For Sn2SeS3 (R-3m), we searched for the share of Sn replaced by Ge at which the shear modulus equals 29.2 GPa to within 0.5 GPa, using PET-OMAD-S as implemented in UPET 0.3.1. Runs could be performed only at 0, 25, 50, 75 and 100 %.

At 25 %, the first calculation yields 26.7 GPa.

The result is too low, but with only one point the direction of change is unknown. A second run at 50 % gives 29.3 GPa. This is within the tolerance, so the search is complete.